### TaVO5 (Pm): finding the pressure for a given minimum direct gap

We seek the pressure at which TaVO5 (Pm) has a minimum direct gap of 1.351 eV (tolerance 0.006 eV). The minimum direct gap is calculated with PBE, using Quantum ESPRESSO 7.5. Only 0, 1.5, 3, 4.5 and 6 GPa may be used as settings for the runs.

Starting at 0 GPa, the calculation gives 1.474 eV. The first run, at the outermost setting, gave a value that is too high. With that, the search can only move in one direction. Next comes 3 GPa, with a result of 1.390 eV. A straight line through the last two runs reaches the target at about 4.4 GPa. The nearest available setting is 4.5 GPa, which gives 1.363 eV. Since the last step did not go far enough, 6 GPa is tried next, giving 1.349 eV. This is within the tolerance of the target, so the search ends here.